In-plane stress of Hf6NiSb2 (P-62m) as a function of biaxial strain in the (0001) plane

Calculations with PET-OMat-S in UPET 0.3.1 are used to find the biaxial strain in the (0001) plane at which the in-plane stress of Hf6NiSb2 (P-62m) comes to 1.0 GPa, allowing a deviation of 0.2 GPa. Calculations can be performed only at the following settings: -1, -0.5, +0.5 and +1 %.

At +1 %, the starting point, the result is 1.9 GPa.

At this stage the result is too high. It is known that more stretching needs more tensile stress, and the search therefore moves to +0.5 %, where the value is 0.9 GPa.

This value lies within the tolerance, so no further runs are needed.